## Search among crystals of four elements for a given formation energy

This entry seeks a crystal with a formation energy of −3.1514 eV/atom, within 0.1000 eV/atom, among 9 crystals of four elements. Each candidate is calculated in turn with r2SCAN+rVV10, using the unnamed code.

The table below lists the volume per atom for each candidate, taken from earlier calculations.

| candidate | structure | volume per atom (Å³) |
|---|---|---|
| Sc4InBAs6 | P3m1 | 24.27 |
| LaLuTa2S8 | Cm | 23.17 |
| Li2MgNb2O7 | I4/mmm | 11.36 |
| GeSb2Te2S2 | R3m | 26.96 |
| BaTi2PbO6 | P4/mmm | 12.36 |
| Sr2TaBiO6 | Pmm2 | 16.47 |
| SnPbSeS | Pmc2_1 | 26.47 |
| Sr2HfSnO6 | P4/mmm | 13.57 |
| Al4SbAsP2 | R3m | 23.01 |

Among crystals of four elements, a larger volume per atom has mostly gone with a higher formation energy in earlier results, and the choice is guided by this. The search begins with LaLuTa2S8, which gives −1.5524 eV/atom. The value lies above the target, so Sr2HfSnO6, whose volume per atom of 13.57 Å³ is smaller, is calculated next, giving −3.1114 eV/atom. As the value meets the target of −3.1514 eV/atom within the tolerance, the search ends with this crystal.